**Searching sheets that contain tin for a set minimum direct gap**

The task was to find, among 12 sheets that contain tin, one whose minimum direct gap was 2.37 eV within 0.04 eV. Candidates were calculated one at a time with LDA in CP2K 2026.2.

Earlier calculations had given the mean nearest-neighbour distance for every candidate, as listed below.

| candidate | form | mean nearest-neighbour distance (Å) |
|---|---|---|
| SnO | 3 layers | 2.21 |
| GeSn2S6 | single layer | 2.44 |
| SnBiSbS4 | single layer | 2.74 |
| ZnSnSe2 | single layer | 2.53 |
| ScSnSbS4 | single layer | 2.64 |
| SnBiSbSe4 | single layer | 2.85 |
| SnO2 | 2 layers | 2.08 |
| Sn2Se3S | single layer | 2.63 |
| ZrSnSe3S | single layer | 2.60 |
| SnSe2 | 5 layers | 2.70 |
| SnPbO2 | 2 layers | 2.23 |
| SnS2 | turned 180°, S over Sn | 2.55 |

Among sheets that contain tin, earlier results had shown that the minimum direct gap was mostly smaller where the mean nearest-neighbour distance was larger. We used this to pick candidates.

1. We started with ZnSnSe2, which gave 1.27 eV.
2. Too low: the next choice was SnO2, whose mean nearest-neighbour distance was smaller at 2.08 Å. The result was 2.39 eV.

It met the target of 2.37 eV, so no further crystals were examined.